# Screening crystals of two elements for a chosen minimum direct gap

The aim was to find, among 10 crystals of two elements, one whose minimum direct gap is 3.2 eV to within 0.1 eV. I used PBE+D2 in Quantum ESPRESSO 7.5 and calculated one candidate at a time. I had relaxed the crystal structures with PBE+D3(BJ) before these calculations. Below, each candidate is listed with its known mean atomic mass.

```
candidate          mean atomic mass (u)
Sb2Se3 (Pnma)                     96.09
CdCl2 (fluorite)                  61.10
SnSe2 (CdI2 type)                 92.22
MoS2 (R3m)                        53.36
CdCl2 (R-3m)                      61.10
SiC (zinc blende)                 20.05
GaCl (R-3m)                       52.59
As2S3 (P-1)                       49.20
Nb2O5 (C2/m)                      37.97
Sc2Te3 (R-3m)                     94.54
```

For crystals of two elements, earlier results indicate that a higher mean atomic mass mostly goes with a smaller value of minimum direct gap, and I chose the candidates with this in mind.

The first candidate is GaCl, and its minimum direct gap comes out as 2.0 eV.

The result lies below the target, so the next candidate was SiC (zinc blende), with a lower mean atomic mass of 20.05 u. Its result is 4.6 eV.

A straight line through the last two results puts the target at a mean atomic mass of about 37.57 u. Of the remaining candidates, Nb2O5 comes closest (37.97 u), and it gives 2.9 eV.

Outcome of the search: no crystal found. Judging from the results and the rule I followed, the mean atomic mass of the wanted crystal should lie between 20.05 u and 37.97 u, yet no remaining candidate has a value there. Closest result: Nb2O5, 2.9 eV.